In this exercise I search 12 crystals of space group P4/mmm for an elastic constant C11 of 301.73 GPa, within 10.00 GPa, calculating one candidate at a time with SevenNet-l3i5 in SevenNet.

The table below lists the volume per atom of each candidate, taken from earlier calculations.

```
candidate   volume per atom (Å³)
LiInSe                    26.294
Ce3ZrO8                   13.008
Sr3Hf2NbO9                14.049
CsRbBr2                   39.788
Ca2ZnCdSe4                24.439
NbTeF2                    23.342
Fe5Co4Pt                  11.152
Al4Fe2CoRh                12.320
CaRuTeO2                  18.264
MgGaHC                    10.641
CaTaNO2                   13.083
Sr2HfRuO6                 13.346
```

Among crystals of space group P4/mmm, earlier results show that a larger volume per atom mostly comes with a lower elastic constant C11. So I use the volume per atom to decide which candidate to try.

The first candidate is Ce3ZrO8, and its elastic constant C11 comes out as 288.08 GPa. I need a higher value, so I go to a crystal with a smaller volume per atom. For Al4Fe2CoRh, with 12.320 Å³, I get 295.21 GPa. So this crystal is the one I wanted, and I stop here.